Y3GaN4 (P3m1): finding the pressure that gives a chosen density

We seek the pressure at which the density of Y3GaN4 (P3m1) comes to 5.60 g/cm³, within 0.04 g/cm³. Each run is a calculation with PBE in SIESTA. The available runs are limited to 0, 4, 8 and 16 GPa.

At 0 GPa, the calculation yields 4.88 g/cm³.

At this stage the value is too low. Because pressure raises the density, the search moves to 8 GPa. The result is 5.29 g/cm³.

A linear estimate from the last two runs puts the target near 14.0 GPa. We run at 16 GPa, the closest available setting, and obtain 5.58 g/cm³.

This value is close enough to the target of 5.60 g/cm³. No further run is needed.